The aim is a lattice parameter a of 2.4939 Å for BN (P6_3/mmc), within 0.0006 Å, and the setting to vary is the pressure. Each run is an LDA calculation in SIESTA. Keep in mind that the only settings I am able to compute are 0, 1.5, 3 and 6 GPa.

The first run, at 0 GPa, gives 2.5005 Å. So far the result is too high, and I know that pressure usually shortens the lattice parameters. That points me to 3 GPa. It gives 2.4943 Å. This is near enough to 2.4939 Å, and the search is finished.